Search over biaxial strain in the (0001) plane for a set volume per atom of Ca2LaFeO6 (R-3)

Target: a volume per atom of 13.422 Å³ for Ca2LaFeO6 (R-3), within 0.040 Å³. To get there, the biaxial strain in the (0001) plane is changed and each run is calculated in Quantum ESPRESSO with PBE. We can set up runs at -3.6, -2.4, -1.2 and 0 % and at no other setting.

At -3.6 % the result is 12.924 Å³.

Current value too low. As stretching a crystal usually gives it more volume, -1.2 % is the setting to try now. It gives 13.305 Å³.

Drawing a straight line through the two latest results points to roughly -0.5 %. At 0 %, the nearest setting, the value is 13.518 Å³.

Result: no setting found. The target, 13.422 Å³, lies between what -1.2 % and 0 % give. These two are neighbours and both fall outside the tolerance. Of the two, 0 % is closer, at 13.518 Å³. A linear estimate places the target near -0.5 %.